Which of the crystals of three elements has the wanted mean nearest-neighbour distance

Using rev-vdW-DF2 in VASP, we calculate the mean nearest-neighbour distance of 16 crystals of three elements one by one until one reaches 2.06 Å, within 0.03 Å.

For all candidates the mean atomic mass is known beforehand. The table below gives it.

| candidate | structure | mean atomic mass (u) |
|---|---|---|
| TaRuTe4 | P2/m | 132.07 |
| TiMoTe4 | P2/m | 109.04 |
| MoAsBr | P-6m2 | 83.59 |
| MoSnS4 | P-3m1 | 57.15 |
| ZnCuO2 | P4mm | 40.23 |
| TiCdCl6 | R-3m | 46.62 |
| Ge3Te2Se | P3m1 | 92.01 |
| ZrSn2S6 | C2/m | 57.89 |
| ScBSb2 | Pmma | 74.82 |
| TiCl2F2 | Cmmm | 31.35 |
| Ga4SbN3 | P3m1 | 55.33 |
| Ga2Ge2O5 | P-3m1 | 40.52 |
| TaSi2C3 | Imm2 | 45.53 |
| Pt3WTe8 | Imm2 | 149.16 |
| InNiSi | I4mm | 67.20 |
| Zn2SnTe3 | P3m1 | 105.38 |

For crystals of three elements, previous results suggest a simple guide: where the mean atomic mass is higher, the mean nearest-neighbour distance is mostly larger as well. The candidates are picked with this in mind.

The first calculation, for MoSnS4, gives a mean nearest-neighbour distance of 2.50 Å.

That is too high, so the next candidate has a lower mean atomic mass: TiCl2F2, with 31.35 u. It gives 2.06 Å.

With this result the search is complete, and this is the crystal that was looked for.